Looking for an electronic permittivity of 3.81 within 0.20 among 11 crystals of three elements, calculating one candidate at a time with PBE+D3(BJ) in Quantum ESPRESSO. The table below gives the band gap of each candidate, taken from earlier calculations.

```json
[
  {"candidate": "CaZnCl4 (P2/m)", "band gap (eV)": 3.77},
  {"candidate": "SrHBr (P4/nmm)", "band gap (eV)": 3.68},
  {"candidate": "Mg2ZnCl6 (C2/m)", "band gap (eV)": 4.60},
  {"candidate": "SbSBr (Pnma)", "band gap (eV)": 1.63},
  {"candidate": "LaTeCl (P6_3mc)", "band gap (eV)": 2.21},
  {"candidate": "Zn2BrCl3 (P3m1)", "band gap (eV)": 3.22},
  {"candidate": "Cs2HgTe (Heusler)", "band gap (eV)": 1.80},
  {"candidate": "Mg2BrCl3 (P3m1)", "band gap (eV)": 4.61},
  {"candidate": "BiAsF10 (P4/m)", "band gap (eV)": 2.24},
  {"candidate": "MgB2F8 (P-3m1)", "band gap (eV)": 8.14},
  {"candidate": "MgCdCl4 (P2/m)", "band gap (eV)": 3.82}
]
```

For crystals of three elements, past results show band gap and electronic permittivity mostly moving in opposite directions: a larger band gap, a lower electronic permittivity. That steers the search.

We started with Cs2HgTe. Its electronic permittivity comes out at 6.27.

Since the value exceeds the target, the next candidate is MgCdCl4, whose band gap is larger at 3.82 eV. Its result is 3.19.

Drawing a straight line through the two latest points suggests a band gap near 3.41 eV. So next is Zn2BrCl3 (3.22 eV): 3.81.

That settles it: this is the crystal we were looking for.